The task: find the share of Se replaced by S that gives HfSe2 (CdI2 type) a lattice parameter c of 6.00 Å, within 0.02 Å. We use rev-vdW-DF2 in CP2K 2026.2. The available runs use 0, 16.7, 50, 83.3 and 100 %, and nothing lies in between.

We start at 100 % and obtain 5.73 Å. The search starts at the end of the available range, but the value there is too low. As a result, every remaining candidate lies on one side, and 83.3 % comes next. It yields 5.83 Å. The last two runs, joined by a straight line, point to about 55 %. At 50 %, the nearest available setting, we find 6.01 Å. With this value inside the tolerance, no further run is needed.